**Crystals of four elements screened for volume per atom**

Among 15 crystals of four elements, I searched for one with a volume per atom of 33.04 Å³, within 0.80 Å³. The calculations used MACE-MPA-0 in MACE 0.3.16, one candidate per run.

Each candidate's mean atomic mass is already available. I list them below.

```
candidate,mean atomic mass (u)
Ge2Bi2Te4Se (Cm),128.1
Sc2GaInN4 (Pm),41.3
Co5PdSi5Ge (Pmm2),51.2
Ga3InCd2O8 (R-3m),48.3
Mg2Zn3Hg3S8 (P3m1),68.9
AlGa2InP4 (R3m),50.6
La2TiPbO6 (R-3),62.9
LuSc2InN4 (P2/m),54.5
TiTa2VC2 (P3m1),80.8
Cd2Pb2SeS3 (P3m1),101.8
ZrTiNb2O8 (I-42m),37.7
Zn4Te2SeS (Pm),78.5
Na4TiSnO6 (C2),29.5
Ba2SnPbO6 (C2/m),69.7
Zr2SnPbO6 (Pmm2),60.4
```

For crystals of four elements, earlier results link the two properties. Those with a higher mean atomic mass mostly have a larger volume per atom. I picked candidates on that basis.

1. I started with Ga3InCd2O8, which gives 12.48 Å³.
2. That is too low. So the next candidate has a higher mean atomic mass: Ge2Bi2Te4Se, at 128.1 u. It gives 32.99 Å³.

So this is the crystal that meets 33.04 Å³.